# Finding the right share of Bi replaced by Sb for a chosen lattice parameter a in Bi2Se3 (single layer)

Calculations with optB88-vdW, run in CP2K 2026.2, are used to find the share of Bi replaced by Sb that brings the lattice parameter a of Bi2Se3 (single layer) to 4.1879 Å, allowing 0.0060 Å either way. The calculations can only be run at a fixed set of settings, however: 0, 16.7, 66.7, 83.3 and 100 %.

The first run, at 66.7 %, gives 4.1372 Å. That is too low, and a single run does not show which way to go, so a second is made at 16.7 %. It gives 4.1918 Å.

Close enough to the target of 4.1879 Å, that result ends the search. Between the runs, an interpolation puts exactly 4.1879 Å at about 20.3 %.